At which biaxial strain in the (11-20) plane does the density of Zn3CdSe2S2 (R3m) reach 4.750 g/cm³, within 0.010 g/cm³? This section answers the question with r2SCAN calculations in the unnamed plane-wave code. The set of allowed settings is limited to -1.2, 0, +1.2 and +2.4 %.

The search begins with a run at 0 %, which gives 4.886 g/cm³. We know that stretching a crystal usually lowers its density. With the current value too high, this points to +2.4 % as the next setting, which gives 4.745 g/cm³.

That is close enough to 4.750 g/cm³, and no further runs are needed. An interpolation between the runs places the exact value of 4.750 g/cm³ near +2.31 %.